Finding the pressure that gives AlRu (CsCl type) a chosen volume per atom

The task is to find the pressure at which AlRu (CsCl type) has a volume per atom of 12.82 Å³, within 0.02 Å³, using SCAN in VASP. Calculations are available only at 0, 2, 4 and 6 GPa.

Starting at 0 GPa, the value is 13.02 Å³. So far the result is too high, and pressure lowers the volume per atom. The search therefore continues with 4 GPa, giving 12.81 Å³. This is within the tolerance, so the search ends after two runs. By interpolation, the value 12.82 Å³ itself lies at about 3.81 GPa.